To find the isotropic strain for which the shortest interatomic distance of MoTe2 (Fm-3m) is 2.95 Å (within 0.01 Å), I ran a series of r2SCAN calculations in the unnamed code. Only -1.14, 0, +2.56 and +4.29 % can be used as settings.

Starting at 0 %, I obtain 2.88 Å. I found the value to be too low. As stretching the lattice lengthens the bonds, the next setting to try was +4.29 %, and it gave 3.00 Å. A straight line through the last two runs reaches the target at about +2.5 %. The nearest available setting is +2.56 %, which gives 2.95 Å. That is close enough to the target of 2.95 Å, and no further runs were needed.